**Searching among films that contain chlorine for a prescribed electron affinity**

Among 10 films that contain chlorine, we look for one whose electron affinity comes to 4.02 eV within 0.20 eV, calculating the electron affinity with LDA in GPAW 26.7.0 for one candidate after another. As a starting point, the following table lists the mean nearest-neighbour distance for each candidate, as known from earlier calculations.

| candidate | crystal structure | film | mean nearest-neighbour distance (Å) |
|---|---|---|---|
| Ba2PCl(11-20) | R-3m | 9.1 Å | 3.015 |
| Li2LuCl5(100) | I4/m | 12.1 Å | 2.340 |
| NaTiAsCl(11-20) | R3m | 7.0 Å | 2.565 |
| LiCl(110) | rock salt | 5.4 Å | 2.430 |
| KAuCl4(100) | I4/mcm | 10.6 Å | 2.415 |
| CsCuGeCl6(111) | – | 11 Å, Cu at the surface | 2.312 |
| Cs2SnCl6(111) | Fm-3m | 11.5 Å | 2.666 |
| Cs2TeCl6(111) | Fm-3m | 11.6 Å | 2.741 |
| Cs2GeCl6(111) | Fm-3m | 17.1 Å | 2.557 |
| CsLiGeCl6(111) | – | 11 Å, Li at the surface | 2.426 |

Earlier results for films that contain chlorine show that those with a larger mean nearest-neighbour distance mostly have a smaller electron affinity. This guides the choice among the candidates.

A first calculation, for CsCuGeCl6(111), gives 6.87 eV. As the last result is too high, we move to Cs2TeCl6(111), whose mean nearest-neighbour distance is larger at 2.741 Å, and obtain 3.69 eV. Taking the last two results as lying on a straight line, one expects the target near a mean nearest-neighbour distance of 2.696 Å. We therefore calculate Cs2SnCl6(111), whose mean nearest-neighbour distance of 2.666 Å is the closest left, and obtain 4.37 eV. Taken together, the results so far and the rule that guided the search place the wanted crystal at a mean nearest-neighbour distance between 2.666 Å and 2.741 Å. None of the candidates not yet computed falls within that interval, so the search ends here without a match. The closest result was that of Cs2TeCl6(111), at 3.69 eV.